Searching crystals of space group R3m for a given band gap

The aim is to find, among 11 crystals of space group R3m, a crystal whose band gap is 0.969 eV, to within 0.080 eV. Candidates are calculated one after the other using G0W0@r2SCAN in VASP. Before these calculations, all structures had been relaxed with HSE06. For every candidate, the mean atomic mass is known in advance. Here it is:

| candidate | mean atomic mass (u) |
|---|---|
| MgAl4As4Se | 51.1 |
| Al4HgAs4Se | 68.7 |
| SiC | 20.0 |
| Ge3PbTe4 | 116.9 |
| GePb3Te4 | 150.6 |
| GaBAsP | 46.6 |
| Ga4CdSb4Se | 95.7 |
| Ge2TeSe | 88.0 |
| ZnAl4As4Se | 55.2 |
| AlBN2 | 16.5 |
| CaAl4As4Se | 52.7 |

Among crystals of space group R3m, a higher mean atomic mass has mostly gone with a smaller band gap in earlier results. That is a useful guide for picking the next candidate. The search starts with CaAl4As4Se, which gives 2.209 eV. That is above the target. Next comes Ga4CdSb4Se, with a higher mean atomic mass of 95.7 u, and it gives 0.963 eV. So this is the crystal in question, and the search stops after two runs.